**Finding a target band gap among crystals that contain magnesium**

Calculations with PBEsol in FLEUR MaX-R8.1 are used to identify which of 11 crystals that contain magnesium has a band gap of 1.9 eV, to within 0.1 eV. They are done one candidate at a time. The geometries entering these calculations come from an earlier relaxation with PBE. For all candidates, the mean atomic mass is known in advance:

| candidate | structure | mean atomic mass (u) |
|---|---|---|
| MgCd2Te3 | I-4m2 | 105.32 |
| Mg3Zn2O5 | R-3m | 28.37 |
| MgZn2 | P6_3/mmc | 51.69 |
| LiMgP | P-62m | 20.74 |
| MgSn3S4 | R-3m | 63.58 |
| Li2MgHg | P4/mmm | 59.69 |
| MgIn3 | I4/mmm | 92.19 |
| Mg3Zn2O5 | C2/m | 28.37 |
| K2MgSnF6 | C2/m | 33.52 |
| Mg6HgSn | P4/mmm | 58.14 |
| MgZnSe2 | Cmmm | 61.91 |

For crystals that contain magnesium, earlier results indicate that a higher mean atomic mass mostly goes with a smaller band gap, and the choice of candidates is guided by this.

For K2MgSnF6, taken first, the result is 3.0 eV. This is too high, so a crystal with a higher mean atomic mass is chosen next: Mg6HgSn, with a mean atomic mass of 58.14 u. It gives 0.0 eV. A straight line through the last two results puts the target at a mean atomic mass of about 42.55 u. Of the remaining candidates, MgZn2 comes nearest (51.69 u), and it gives 0.0 eV. After three runs, the search ends without a match. The results so far, together with the rule that guided the search, place the wanted crystal at a mean atomic mass between 33.52 u and 51.69 u, yet none of the remaining candidates falls within that interval. The closest result was obtained for K2MgSnF6, at 3.0 eV.